To find the biaxial strain in the (0001) plane at which RhTe2 (CdI2 type) has a density of 8.081 g/cm³ (within 0.010 g/cm³), I ran PET-MAD-S 1.6 calculations in UPET. The set of possible settings is fixed: -1.2, 0, +1.2 and +2.4 %.

A first calculation at +1.2 % returns 7.945 g/cm³. So far the value is too low. The next setting follows from the fact that stretching a crystal usually lowers its density, which points to 0 %. Its result is 8.011 g/cm³. From the last two runs, a linear estimate lands at about −1.3 %. At −1.2 %, the closest setting available, the result is 8.085 g/cm³. With this result inside the tolerance, the search is complete after three runs.